### Search for a target Debye temperature among crystals that contain chromium

This section looks for a Debye temperature of 241.6 K, to within 20.0 K, among 14 crystals that contain chromium. The Debye temperature of each candidate is computed separately with SevenNet-0 in SevenNet.

Each candidate's mean atomic mass is known beforehand and is given here.

| candidate | structure | mean atomic mass (u) |
|---|---|---|
| ZrHfCr2W2 | Imm2 | 123.56 |
| ZrTiCrN3 | Imm2 | 38.85 |
| Ti4CrN5 | R-3m | 31.35 |
| TiCrC2 | Fd-3m | 30.97 |
| TiTa3Cr2C6 | P3 | 63.90 |
| ZnCrGaFe | P4mm | 60.74 |
| Ti2CrN3 | Immm | 31.63 |
| Cr2NiS4 | spinel | 41.56 |
| V2CrWN4 | P-3m1 | 49.22 |
| ZrNbCrN3 | I4mm | 46.36 |
| TiCrN2 | P4/mmm | 31.97 |
| Na2CrCoO4 | P-3m1 | 27.61 |
| HfTaCrN3 | Imm2 | 75.58 |
| MnCr2As3 | P-3m1 | 63.95 |

The choice is guided by earlier results for crystals that contain chromium, in which a higher mean atomic mass mostly coincides with a lower Debye temperature. For the first candidate, Ti2CrN3, the Debye temperature comes out as 616.1 K. This lies above the target. With its higher mean atomic mass of 75.58 u, HfTaCrN3 is calculated next and gives 253.1 K. This result lies within the tolerance, so this crystal is the one looked for.